Target effective hole mass among crystals of three elements

Target: effective hole mass of 0.49 mₑ (tolerance 0.08 mₑ). Candidates: 11 crystals of three elements. Method: LDA, Quantum ESPRESSO, one candidate per run. Crystal structures were relaxed with PBE before these calculations. The minimum direct gap of each candidate is known from earlier calculations:

```json
[
  {"candidate": "SiCO4", "structure": "C222_1", "minimum direct gap (eV)": 6.10},
  {"candidate": "ZrSiC2", "structure": "P3m1", "minimum direct gap (eV)": 0.95},
  {"candidate": "TiSiC2", "structure": "P3m1", "minimum direct gap (eV)": 0.97},
  {"candidate": "AlBP2", "structure": "Pm", "minimum direct gap (eV)": 0.54},
  {"candidate": "Na2WO4", "structure": "spinel", "minimum direct gap (eV)": 4.70},
  {"candidate": "ZrSiC2", "structure": "R3m", "minimum direct gap (eV)": 0.98},
  {"candidate": "PbZrO3", "structure": "Amm2", "minimum direct gap (eV)": 2.83},
  {"candidate": "Be2HgS3", "structure": "P6_3mc", "minimum direct gap (eV)": 0.87},
  {"candidate": "Zn4TeSe3", "structure": "P-43m", "minimum direct gap (eV)": 0.70},
  {"candidate": "SrZrO3", "structure": "I4/mcm", "minimum direct gap (eV)": 3.62},
  {"candidate": "Tl5ICl4", "structure": "P4/mmm", "minimum direct gap (eV)": 2.19}
]
```

In earlier results for crystals of three elements, minimum direct gap and effective hole mass mostly rise together: a larger minimum direct gap means a larger effective hole mass. This informs which candidate is tried.

Candidate 1: TiSiC2, result 0.77 mₑ.

The value is too high. AlBP2, whose minimum direct gap is smaller at 0.54 eV, is calculated next and gives 0.36 mₑ.

Linear estimate from the last two results: minimum direct gap ≈ 0.68 eV. Nearest remaining candidate: Zn4TeSe3 (0.70 eV), result 0.16 mₑ.

For Zn4TeSe3, the deviation from the target increased despite the trend in minimum direct gap. The rule of thumb does not hold in every case. Since the value is below the target, ZrSiC2 (P3m1) is chosen for its larger minimum direct gap (0.95 eV). Result: 2.09 mₑ.

This is too high, so a crystal with a smaller minimum direct gap is next: Be2HgS3, with 0.87 eV. It gives 0.52 mₑ.

The crystal sought has been found, after five runs.